At which biaxial strain in its plane does the ionisation energy of WTe2 (single layer) come to 4.630 eV, within 0.006 eV? The question was answered with PBE calculations carried out in Quantum ESPRESSO. Runs are available at -1.5, -0.75, 0, +0.75 and +1.5 % and at no other settings, which means the setting in question can only be one of these.

A first calculation at 0 % yields 4.690 eV. As the result is too high and the direction of change is not yet known, the next run is placed at −0.75 %, which yields 4.661 eV. Drawing a straight line through the two most recent points puts the target at roughly −1.55 %, and the run at −1.5 %, the nearest available setting, yields 4.633 eV. That is close enough to 4.630 eV to fall within the tolerance, and no further runs were needed.